Task: find, among 15 crystals that contain fluorine, a crystal whose minimum direct gap is 3.1 eV (tolerance 0.3 eV). Method: r2SCAN, program: unnamed code, one candidate per run.

The mean atomic mass is already known for each candidate and is listed below.

```json
[
  {"candidate": "KF (zinc blende)", "mean atomic mass (u)": 29.05},
  {"candidate": "NaMgF3 (cubic perovskite)", "mean atomic mass (u)": 20.86},
  {"candidate": "Cs2AgBiF6 (Fm-3m)", "mean atomic mass (u)": 69.67},
  {"candidate": "CsBrF (I4/mmm)", "mean atomic mass (u)": 77.27},
  {"candidate": "Rb3AsF6 (Fm-3m)", "mean atomic mass (u)": 44.53},
  {"candidate": "CrF6 (R-3)", "mean atomic mass (u)": 23.71},
  {"candidate": "SrF2 (fluorite)", "mean atomic mass (u)": 41.87},
  {"candidate": "Rb2GeF6 (P-3m1)", "mean atomic mass (u)": 39.73},
  {"candidate": "Rb2KAsF6 (Fm-3m)", "mean atomic mass (u)": 39.89},
  {"candidate": "LiF (CsCl type)", "mean atomic mass (u)": 12.97},
  {"candidate": "PbF2 (fluorite)", "mean atomic mass (u)": 81.73},
  {"candidate": "LiF (rock salt)", "mean atomic mass (u)": 12.97},
  {"candidate": "CaF2 (fluorite)", "mean atomic mass (u)": 26.02},
  {"candidate": "NaHF2 (R-3m)", "mean atomic mass (u)": 15.50},
  {"candidate": "MnTlF3 (cubic perovskite)", "mean atomic mass (u)": 63.26}
]
```

Within crystals that contain fluorine, earlier results show that candidates with a higher mean atomic mass mostly have a smaller minimum direct gap. The next candidate is chosen accordingly.

1. The first candidate is CaF2. Its minimum direct gap comes out at 8.3 eV.
2. Since the value exceeds the target, we move to a higher mean atomic mass and take CsBrF, whose mean atomic mass is 77.27 u. The result is 3.0 eV.

CsBrF meets the target with 3.0 eV, after two runs.